At which pressure does the density of AgSbSe2 (P3m1) reach 5.78 g/cm³, within 0.04 g/cm³? Calculations with AM05 in VASP answer the question. Calculations are available only at 0, 2, 4 and 6 GPa.

Starting at 6 GPa, the result is 6.20 g/cm³. The value found up to this point is too high. Pressure raises the density, so the search moves to 4 GPa, where the result is 5.99 g/cm³. On a straight line through the last two runs, the target falls at roughly 2.0 GPa. The next run is therefore at 2 GPa, which gives 5.76 g/cm³. Since the value is now within the tolerance, no further runs are needed. The search took three runs in all.